### Identifying a crystal with the required density from among crystals of space group P3m1

We require a crystal, from 14 crystals of space group P3m1, whose density is 5.0 g/cm³ (tolerance 0.3 g/cm³). Each candidate is calculated in turn with UPET 0.3.1 at the PET-MAD-S 1.6 level.

Each candidate's mean atomic mass is known in advance, as shown here.

| candidate | mean atomic mass (u) |
|---|---|
| MgCdTeSe | 85.8 |
| HfNbCN | 74.4 |
| Zr3HfRe8 | 161.8 |
| Hg4Te2SeS | 146.1 |
| VGe2B | 51.8 |
| TaVC | 81.3 |
| TaSiC2 | 58.3 |
| YScAlN3 | 33.8 |
| YBiO3 | 69.2 |
| Si3Ge2Sn | 58.0 |
| TaSi5C6 | 32.8 |
| Na3Li3As2 | 30.0 |
| NbGaN2 | 47.7 |
| Ga4AsP3 | 55.8 |

Among crystals of space group P3m1, a higher mean atomic mass has generally gone with a higher density in earlier results, and the search is steered accordingly.

Starting with TaSiC2, the density comes out at 7.9 g/cm³. Being too high, this points towards a lower mean atomic mass. The candidate Na3Li3As2, with a mean atomic mass of 30.0 u, gives 2.4 g/cm³. From the last two results, a linear estimate puts the target at a mean atomic mass of roughly 43.4 u. Among those left, NbGaN2 is nearest with 47.7 u. It yielded 6.4 g/cm³. The straight line through the two latest results meets the target at a mean atomic mass of about 41.5 u. Among the remaining crystals YScAlN3, with 33.8 u, is closest, and its result is 4.9 g/cm³. This crystal meets the requirement, and no further candidates need checking.